**Finding the biaxial strain in the (001) plane that gives TiO2 (C2/m) a wanted band gap**

We want to find the biaxial strain in the (001) plane at which TiO2 (C2/m) attains a band gap of 2.79 eV, to within 0.01 eV. This is done with a series of calculations using PBE in CP2K 2026.2. It should be kept in mind that the geometries come from a prior relaxation with PBEsol. Runs can be made at -3, -2, -1 and 0 %, but not at values in between or beyond these.

Starting at 0 %, we obtain 2.75 eV. An extreme setting was used for the first run, and the value it produced is too low. This leaves settings on one side only, and the natural next step is −2 %. That run gives 2.84 eV. From the last two points, a straight line hits the target at about −0.9 %. Running at −1 %, as close as the settings allow, yields 2.79 eV. That is within the tolerance around the target of 2.79 eV, which brings the search to an end.